Which of 14 indium-doped crystals has a change in volume per atom of 0.7 %, within 0.1 %? To answer this, candidates are calculated one after another using r2SCAN in the unnamed plane-wave code.

Earlier calculations give the following values of distance to the site's neighbours for the candidates.

| candidate | crystal structure | defect | mean distance to neighbours (Å) |
|---|---|---|---|
| BeAg2SnS4 | I-4 | In-doped, cell of 32 atoms | 2.464 |
| GaTe | rock salt | In-doped, cell of 54 atoms | 2.999 |
| ZnMoO4 | P2/c | In-doped, cell of 24 atoms | 2.153 |
| HfSiN2O | P2_1 | In-doped, cell of 30 atoms | 2.092 |
| ZnHg2Te3 | C2 | In-doped, cell of 24 atoms | 2.892 |
| Cu2ZnSnSe4 | I-42m | In-doped, cell of 40 atoms | 2.614 |
| MgPd2Pt5 | I4/mmm | In-doped, cell of 32 atoms | 2.816 |
| CuBC4N4 | P-43m | In-doped, cell of 40 atoms | 2.071 |
| Y3Pt4 | R-3 | In-doped, cell of 28 atoms | 2.989 |
| SrSnB2O6 | R-3 | In-doped, cell of 40 atoms | 2.144 |
| Ge3Sn | P6_3mc | In-doped, cell of 32 atoms | 2.642 |
| BaNi2As2O8 | R-3 | In-doped, cell of 52 atoms | 2.146 |
| CrMo3N4 | P-3m1 | In-doped, cell of 32 atoms | 2.219 |
| BaAu2SnS4 | C222_1 | In-doped, cell of 32 atoms | 2.491 |

For indium-doped crystals, previous results indicate that the change in volume per atom is mostly smaller where the distance to the site's neighbours is larger, and the search makes use of this.

1. First to be calculated is In-doped ZnMoO4, with a change in volume per atom of 2.5 %.
2. The result lies above the target. The next choice, In-doped Cu2ZnSnSe4, has a larger distance to the site's neighbours of 2.614 Å and gives 3.1 %.
3. The result for In-doped Cu2ZnSnSe4 moved away from the target, against the rule of thumb, so the distance to the site's neighbours is evidently not the only factor. The search continues. Since the result is above the target, In-doped GaTe is chosen next for its larger distance to the site's neighbours of 2.999 Å. Its result is 0.7 %.

This meets the target of 0.7 % to within tolerance, and the search among the crystals ends.